At which strain along [001] under uniaxial stress does the band gap of LiF (rock salt) come to 13.523 eV, within 0.010 eV? We answer this with G0W0@PBEsol calculations in VASP 6.6.1. The crystal structures stem from an earlier PBEsol relaxation. Runs are available at 0, +1, +2 and +3 % and at no other setting.

We start at +3 % and obtain 13.327 eV. Because the first run sits at an extreme setting and falls short of the target, every remaining candidate lies on one side of it. The next run uses +1 % and yields 13.482 eV. The step helps but not enough. A run further on, at 0 %, returns 13.555 eV. Settings 0 % and +1 % are neighbours, and their results enclose the target of 13.523 eV. Neither result lies within the tolerance, so the search stops without a match. The nearest result belongs to 0 % (13.555 eV), and a straight line between the two reaches 13.523 eV at roughly +0.4 %.

The next table gives each run from the description above in its original order.

```
strain (%)	band gap (eV)
3	13.327
1	13.482
0	13.555
```